The question here is at which biaxial strain in the (110) plane the density of Si (diamond) reaches 2.254 g/cm³, within 0.005 g/cm³. We answer it with PBE calculations in SIESTA. Only the settings -1.5, -0.75, 0, +0.75 and +1.5 % can be computed, and the search is restricted to these values.

A first run at +1.5 % yields 2.192 g/cm³. The result so far is too low, and stretching a crystal usually lowers its density. On that basis the search continues with +0.75 %, which returns 2.218 g/cm³. From the last two runs, a linear estimate gives about −0.29 %. At 0 %, the nearest available setting, the result is 2.243 g/cm³.

We need to go further in the same direction, and −1.5 % gives 2.295 g/cm³. The target is now bracketed by −1.5 % and 0 %. A run at −0.75 %, in between, gives 2.269 g/cm³. No setting reaches the target of 2.254 g/cm³ within the tolerance. The neighbouring settings −0.75 % and 0 % give results on either side of it, but neither is close enough. The closest is 0 %, with 2.243 g/cm³. A straight line between the two results reaches the target at about −0.32 %.

Below, the same runs are set out in a single table, in the order in which they were carried out.

| strain (%) | density (g/cm³) |
|---|---|
| 1.5 | 2.192 |
| 0.75 | 2.218 |
| 0 | 2.243 |
| −1.5 | 2.295 |
| −0.75 | 2.269 |